At which share of S replaced by Te does the lattice parameter c of WS2 (R3m) reach 21.452 Å, within 0.050 Å? Calculations with rVV10 in the unnamed plane-wave code answer this. The calculations can be done at 0, 33.3, 66.7, 83.3 and 100 % only.

A first run at 0 % gives 18.655 Å. The search started from an extreme setting. That run gave a value that was too low. All remaining settings therefore lie on one side. The next choice was 66.7 %, which gave 21.215 Å. The last step went the right way but not far enough. So the next run is at 83.3 %, further on. It gives 21.299 Å. This moved toward the target, but not far enough. We go further, to 100 %. The result is 21.431 Å. This is within the tolerance, and the search ends.